Search over strain along [110] under uniaxial stress for a chosen Fermi velocity of TiCu (P4/nmm)

Using PBEsol in Quantum ESPRESSO 7.5, I searched for the strain along [110] under uniaxial stress at which TiCu (P4/nmm) has a Fermi velocity of 3.862 ×10⁵ m/s, to within 0.006 ×10⁵ m/s. The available runs cover -1.5, -0.75, 0, +0.75 and +1.5 % and nothing in between.

My first calculation is at 0 %. It gives 3.940 ×10⁵ m/s. The result lies above the target. I do not yet know which way to go, so I try +0.75 %, which gives 3.900 ×10⁵ m/s. Drawing a straight line through the last two results puts the target at about +1.46 %. At +1.5 %, the nearest setting I can use, the result is 3.864 ×10⁵ m/s. That is close enough, so no further runs were needed.